**Finding the pressure at which GaAs (zinc blende) attains a target band gap**

The question here is at which pressure the band gap of GaAs (zinc blende) reaches 1.97 eV, within 0.03 eV. I answered it with HSE06 calculations in VASP 6.6.1. All structures had first been relaxed using PBEsol. Only a fixed set of settings could be run, namely 0, 1.5, 3 and 6 GPa.

At 0 GPa, the first calculation yielded 1.42 eV. At the extreme setting used first, the result came out too low. This left settings on one side only, and the following run, at 3 GPa, gave 1.75 eV. The last two runs, joined by a straight line, point to about 5.0 GPa. I therefore calculated at 6 GPa and obtained 1.96 eV. With this value inside the tolerance, I ended the search, having made three runs.